Which strain along [0001] under uniaxial stress gives GaBSbP (P3m1) a volume per atom of 18.37 Å³, within 0.03 Å³? Each run is a PBEsol calculation in VASP. The available settings are -4.5, -3, -1.5 and 0 %, and no runs can be made at other values.

At 0 % the calculation gives 19.00 Å³. So far the result is too high. Because stretching a crystal usually gives it more volume, the search moves to -1.5 %. The result there is 18.78 Å³.

The last two points put the target near -4.3 % on a straight line. Run at -4.5 %, the nearest available, gives 18.36 Å³. This meets the target within the tolerance, and no further runs are needed.